This section describes a search among 8 crystals that contain arsenic for a band gap of 1.43 eV, within a tolerance of 0.05 eV. Each candidate was calculated in turn with evGW0@r2SCAN as implemented in VASP 6.6.1. Before these calculations, the structures were relaxed with a different method, PBEsol.

The following table gives the known mean atomic mass of each candidate.

| candidate | structure | mean atomic mass (u) |
|---|---|---|
| AsO2 | C2/c | 35.64 |
| LiMgAs | half-Heusler | 35.39 |
| Al2AsP | Pmn2_1 | 39.96 |
| Li4Mg4Bi3As | P-43m | 68.90 |
| CsNa2As | Heusler | 63.45 |
| Li2Mg2BiAs | P-4m2 | 57.73 |
| Cs2AgAsCl6 | Fm-3m | 66.13 |
| Li4Mg4BiAs3 | P-43m | 46.56 |

Among crystals that contain arsenic, a higher mean atomic mass mostly goes with a smaller band gap, according to earlier results. This guides which candidate to try next.

The first candidate is Cs2AgAsCl6, whose band gap comes out as 2.42 eV.

The value lies above the target. A crystal with a higher mean atomic mass is therefore next: Li4Mg4Bi3As, whose mean atomic mass is 68.90 u. It gives 1.39 eV.

This crystal satisfies the target of 1.43 eV, which ends the search.